To find the biaxial strain in the (010) plane that gives Ta2O5 (C2/c) a density of 8.63 g/cm³ within 0.01 g/cm³, I ran PBEsol calculations in Quantum ESPRESSO. Runs are possible only at 0, +0.75, +1.5 and +2.25 %.

Starting at +2.25 % gives 8.55 g/cm³. The value so far is too low. Since stretching a crystal usually lowers its density, the next run was +1.5 %, which gave 8.62 g/cm³. That is close enough to 8.63 g/cm³, so no further runs are needed.